A search among crystals of four elements for a prescribed volume per atom

We search 10 crystals of four elements for one with a volume per atom of 11.94 Å³ within 0.20 Å³, calculating volume per atom with PET-OMat-S in UPET for one candidate at a time. Known values of mean atomic mass for all candidates are as follows.

```
candidate,mean atomic mass (u)
YSc2AlN4 (C2/m),32.7
KAg2BN2 (I4/mmm),48.9
ZrHfNb2N4 (Pmc2_1),63.9
ScAl6GaN8 (C2/m),24.3
HfTiNb2O8 (Pmmm),45.0
Ta2Ge2SnC (I-4m2),106.3
Y2AlFeO6 (Fm-3m),35.7
Ba2ZnOsO6 (Fm-3m),62.6
CaZnC2O6 (R-3),22.5
TaNbV2C4 (C2/m),53.0
```

The selection is guided by earlier results for crystals of four elements: in these, mean atomic mass and volume per atom mostly increase together. The search starts with YSc2AlN4: 11.71 Å³. The result is too low. Next is a crystal with a higher mean atomic mass: HfTiNb2O8, with 45.0 u. It gives 12.07 Å³. This crystal meets the criterion. The search ends after two runs.